I want to find which of the 12 crystals that contain silver reaches a minimum direct gap of 0.7 eV, within 0.1 eV. To answer this I calculate one candidate at a time with PBE in VASP.

From earlier calculations I already have the formation energy of every candidate. They are listed here.

```
candidate             formation energy (eV/atom)
Ag2BrCl (P4/mmm)                         -0.2470
Li4AgF5 (I4/mmm)                         -2.4463
ScTi2AgO6 (I-42m)                        -2.5696
Cs2AgSbBr6 (Fm-3m)                       -1.1793
CsKScAgCl6 (F-43m)                       -1.7856
Li7Ag2N3 (R-3m)                          -0.2592
CuAgN2O4 (Cm)                            -0.1801
Ag4SeS (Amm2)                            -0.0659
Li2Al3AgO6 (C2/m)                        -2.3466
LiAgN2O4 (Cm)                            -0.5314
RbAg3O2 (P-3m1)                          -0.4159
Na12CuAgAu2O8 (Amm2)                     -1.1011
```

Earlier results for crystals that contain silver show that those with a higher formation energy mostly have a smaller minimum direct gap. This relation guides the choice among the candidates.

The first calculation, for LiAgN2O4, gives a minimum direct gap of 1.5 eV.

Above the target, so next comes Ag4SeS, whose formation energy is higher at -0.0659 eV/atom. It gives 0.7 eV.

I stopped after two runs, since Ag4SeS gives 0.7 eV and so meets the target.